LaFeSi (P4/nmm): the strain along [001] under uniaxial stress that gives a wanted density

At which strain along [001] under uniaxial stress does the density of LaFeSi (P4/nmm) reach 6.65 g/cm³, within 0.01 g/cm³? Calculations with PBEsol in VASP answer this. The possible settings are -4.5, -3, -1.5 and 0 %, and no others.

First result: 6.44 g/cm³, at 0 %.

With the value too low and given that stretching a crystal usually lowers its density, the search continues at −1.5 %: 6.51 g/cm³.

From a straight line through the last two runs, the estimate is −4.5 %. The run at −4.5 %, nearest to it, gives 6.65 g/cm³.

That matches 6.65 g/cm³ within tolerance, so the search stops here, after three runs.